Using rev-vdW-DF2 in VASP 6.6.1, we search for the biaxial strain in the (0001) plane that brings the mean nearest-neighbour distance of NbMoTe2Se2 (P-6m2) to 2.664 Å, accepting any result within 0.001 Å. The calculations can be done at -2, -1, 0, +1 and +2 % and at no other settings.

The first run, at 0 %, gives 2.669 Å.

Our current value was too high. Physics helps here: stretching a crystal usually moves its atoms apart. That fixes the side of the next setting, -1 %, and the run there gave 2.664 Å.

That result falls inside the tolerance, and the search ends after two runs.